Using r2SCAN in VASP 6.6.1, I searched for the biaxial strain in the (001) plane that brings the density of TaO2 (rutile) to 9.96 g/cm³, within 0.01 g/cm³. The available settings are -0.5, 0, +0.5 and +1 %. No runs are possible between or beyond these values.

I started at -0.5 %, which gave 10.08 g/cm³. The value so far is too high. Since stretching a crystal usually lowers its density, I moved to +0.5 %, which gave 9.96 g/cm³. Since this lies within the tolerance, no further runs were needed. The search took two runs in total.